# Selection of a crystal with a given lattice thermal conductivity at 300 K from crystals of three elements

A lattice thermal conductivity at 300 K of 55 W/(m K), within 3 W/(m K), is looked for among 12 crystals of three elements. Candidates are calculated singly with PBEsol in VASP 6.6.1. For reference, transverse speed of sound is listed below for all candidates, taken from calculations made earlier.

<table>
<tr><th>candidate</th><th>transverse speed of sound (km/s)</th></tr>
<tr><td>MgCd2S3 (Imm2)</td><td>2.11</td></tr>
<tr><td>AlGa2N3 (P3m1)</td><td>4.60</td></tr>
<tr><td>Hg4TeS3 (P-43m)</td><td>1.34</td></tr>
<tr><td>Sc2InN3 (I4/mmm)</td><td>4.75</td></tr>
<tr><td>Ga2InN3 (I-4m2)</td><td>3.57</td></tr>
<tr><td>Cd3Te2Se (Imm2)</td><td>1.59</td></tr>
<tr><td>K3TeF (Pm-3m)</td><td>2.22</td></tr>
<tr><td>Ga4AsP3 (P-4m2)</td><td>3.36</td></tr>
<tr><td>ZnCd2Te3 (I-4m2)</td><td>1.69</td></tr>
<tr><td>AlGa4P5 (R3m)</td><td>3.69</td></tr>
<tr><td>InTlTe2 (I4/mcm)</td><td>1.44</td></tr>
<tr><td>GaAl3As4 (I-42m)</td><td>3.14</td></tr>
</table>

Earlier results for crystals of three elements show that those with a higher transverse speed of sound mostly have a higher lattice thermal conductivity at 300 K. This was used to guide the choice of candidates.

The search is started with InTlTe2. Its lattice thermal conductivity at 300 K is found to be 0 W/(m K). With the result below the target, GaAl3As4 is calculated next, as its transverse speed of sound of 3.14 km/s is higher. This yields 39 W/(m K). Fitting a straight line to the last two results gives a transverse speed of sound of about 3.84 km/s. So AlGa4P5 is next, at 3.69 km/s. Its result is 53 W/(m K). This crystal matches the target of 55 W/(m K) within the tolerance and is taken as the result of the search.